For FeC5O5 (C2/c), the pressure is sought at which the minimum direct gap comes to 3.84 eV (within 0.01 eV). Calculations with r2SCAN+D3(BJ) in the unnamed plane-wave code were used for this. Only a fixed set of settings can be used for the runs, namely 0, 1, 2 and 3 GPa.

The initial run was done at 0 GPa and yields 3.91 eV.

A result that is too high at the edge of the range leaves only one direction open. Accordingly, 1 GPa was chosen next, giving 3.84 eV. That lies within the tolerance, and no further runs were needed.